A search among crystals that contain zinc for a prescribed minimum direct gap

Calculations with PBEsol in VASP are used to identify which of 12 crystals that contain zinc has a minimum direct gap of 3.480 eV, within 0.100 eV. The candidates are treated one at a time. For all candidates, the mean atomic mass is available beforehand. The values are as follows.

```
candidate,structure,mean atomic mass (u)
ZnWPb2O6,Fm-3m,75.96
MgZn3O4,Pmc2_1,35.56
ZnPdP4,Pc,49.28
MgZn3Cd3Se7,R3m,79.32
CdZnS2,P-4m2,60.48
ZnBeGe2N4,I-4,34.46
LiZnInS2,I-4m2,50.25
ZnP2,P4_32_12,42.44
Mg2Zn2SiGeO8,Cm,29.15
Zn3BeCd3Se7,R3m,78.23
Zn5SeS4,Cm,53.41
Mg4ZnO5,C2/m,24.26
```

The choice is guided by earlier results for crystals that contain zinc, in which those with a higher mean atomic mass mostly have a smaller minimum direct gap. The search begins with CdZnS2, which gives 1.375 eV. The result lies below the target. Moving to a lower mean atomic mass, the next candidate is Mg4ZnO5, at 24.26 u, and it gives 3.848 eV. A straight line through the last two results puts the target at a mean atomic mass of about 29.65 u. Mg2Zn2SiGeO8 comes nearest among those left, at 29.15 u. It gives 2.132 eV. The search ends here without a match. Taken together with the guiding rule, the results so far place the mean atomic mass of the wanted crystal between 24.26 u and 29.15 u, yet none of the untried candidates falls in this interval. The closest result, obtained after three runs, was that of Mg4ZnO5, at 3.848 eV.